The question here is which strain along [11-20] under uniaxial stress brings the transverse strain of SiC (R3m) to −0.401 %, within 0.040 %. We answer it with Vashishta calculations in LAMMPS 22 Jul 2025. The choice is limited to the settings that can actually be calculated, namely -1.6, -0.8, +0.8 and +1.6 %.

We start at −1.6 % and get 0.406 %. The value so far is too high. Since a crystal that is stretched in one direction usually shrinks across it, the next setting to try is −0.8 %, which gives 0.201 %. The linear estimate from the last two runs is about +1.55 %. The nearest setting to that is +1.6 %, and the run there gives −0.419 %. This is close enough to the target of −0.401 %, and the search stops.